Screening crystals that contain aluminium for a chosen value of elastic constant C44

Using SevenNet-l3i5 in SevenNet, we calculate the elastic constant C44 of 10 crystals that contain aluminium one at a time until one reaches 45 GPa, within 2 GPa.

Earlier calculations provide the formation energy for each of the candidates, which we collect in the table below.

```
candidate    structure  formation energy (eV/atom)
Hf3Al2W3C4        P3m1                       -0.32
Al2O3             R-3c                       -3.02
VAl3N            Pm-3m                        0.13
Al6AsN5           P31m                       -1.08
Ti3Al2Mo3C4      P-3m1                       -0.50
Ti3V3Al2C4        P3m1                       -0.69
MgAl2Se4        spinel                       -0.95
Zr3Hf3AlGe         R-3                       -0.33
TiAl3Ni3W          R3m                       -0.39
Al2InSb2As        P3m1                       -0.22
```

Since earlier results for crystals that contain aluminium show that a higher formation energy mostly comes with a lower elastic constant C44, we choose the next candidate with this in mind.

Beginning with Al6AsN5, we find an elastic constant C44 of 73 GPa. The value is too high. A higher formation energy should help, so we take Zr3Hf3AlGe, whose formation energy is -0.33 eV/atom, and obtain 50 GPa. On a straight line through the last two points, the target corresponds to a formation energy of about -0.17 eV/atom. We therefore take Al2InSb2As, whose formation energy of -0.22 eV/atom is the closest left, and obtain 16 GPa. That is too low, so the next candidate should have a lower formation energy: Hf3Al2W3C4, with -0.32 eV/atom, which gives 46 GPa. We have therefore found the crystal in question and can stop here.